# Progress on finding the biaxial strain in the (001) plane that gives AgBiO2 (Pmc2_1) the wanted minimum direct gap

For AgBiO2 (Pmc2_1) we set out to find the biaxial strain in the (001) plane at which its minimum direct gap reaches 1.59 eV, within 0.01 eV, by calculation with HSE06@PBE in GPAW. All calculations start from structures that had previously been relaxed with PBE. Our runs are restricted to -2, -1, 0, +1 and +2 %, which means any answer must come from among these points.

The search opened with a run at 0 %, which gave 1.69 eV. Since the value was above the target and one run alone gave no indication of direction, we tried −2 % next and obtained 1.59 eV. This lies within the tolerance, so the search ended here after two runs.